One candidate at a time, PET-MAD-S 1.6 runs in UPET look for a crystal among 14 crystals that contain arsenic with a transverse speed of sound of 2.56 km/s, within 0.08 km/s. Each candidate's mean atomic mass is known beforehand and listed below.

| candidate | structure | mean atomic mass (u) |
|---|---|---|
| Ga4In2As5P | Pm | 76 |
| Ga7AsP6 | Cm | 53 |
| Al2Ga2SbAs3 | Amm2 | 67 |
| AlB5As2P4 | P3m1 | 30 |
| Ga3AsPN | Imm2 | 55 |
| ZnSnSbAs | P-4 | 95 |
| Cd2AsI | R-3m | 107 |
| Ga2InSb2As | I-4m2 | 95 |
| Ga6SbAs5 | P31m | 76 |
| AlGa2Sb2As | C222_1 | 81 |
| In3AsP2 | Pmn2_1 | 80 |
| GaB2SbAs2 | P3m1 | 60 |
| TiTl2As2S6 | P-3 | 73 |
| Al3Ga2AsP4 | R3m | 42 |

For crystals that contain arsenic, earlier results suggest that the transverse speed of sound is mostly lower where the mean atomic mass is higher, so the choice follows the mean atomic mass.

1. First up is AlB5As2P4, at 5.34 km/s.
2. This is too high. The next candidate should have a higher mean atomic mass. ZnSnSbAs, at 95 u, gives 2.23 km/s.
3. Since the result falls short of the target, the next candidate is chosen with a lower mean atomic mass. This is In3AsP2, with a mean atomic mass of 80 u, and its calculation yields 2.37 km/s.
4. A straight line through the last two results puts the target at a mean atomic mass of about 60 u. Of those left, GaB2SbAs2 comes nearest (60 u) and gives 3.52 km/s.
5. To come down, the next choice is Ga4In2As5P, whose mean atomic mass of 76 u is higher. It gives 2.61 km/s.

This crystal fits the target, so the search stops here.